Goal: among 13 crystals that contain germanium, one with a band gap of 3.7 eV, within 0.1 eV. Candidates run one by one with HSE06 in VASP 6.6.1. Geometries come from an earlier relaxation with PBE.

The candidates, with mean atomic mass as already known:

| candidate | mean atomic mass (u) |
|---|---|
| Sc2GeTe3Se (Imm2) | 89 |
| TiGe (zinc blende) | 60 |
| ZrSi3Ge2N8 (Pm) | 31 |
| SiGe7Sn2C10 (C2) | 45 |
| GeSiC2 (P-4m2) | 31 |
| HfGeO4 (Cmmm) | 53 |
| ZrSi2Ge3 (P3m1) | 61 |
| Hf2GeO6 (C2) | 58 |
| GeSnO4 (Pmn2_1) | 43 |
| Ge2SnTeS2 (P3m1) | 76 |
| HfGe2SnO6 (P4/mmm) | 54 |
| HfSiGe3SnN8 (Pm) | 47 |
| Sc2GeTe2Se2 (Imm2) | 82 |

Earlier results for crystals that contain germanium show that those with a higher mean atomic mass mostly have a smaller band gap. This guides the choice. TiGe first: 0.7 eV. That is too low, so the next candidate has a lower mean atomic mass: ZrSi3Ge2N8, with 31 u. It gives 3.7 eV. This crystal lies within tolerance of the target, and the search is complete.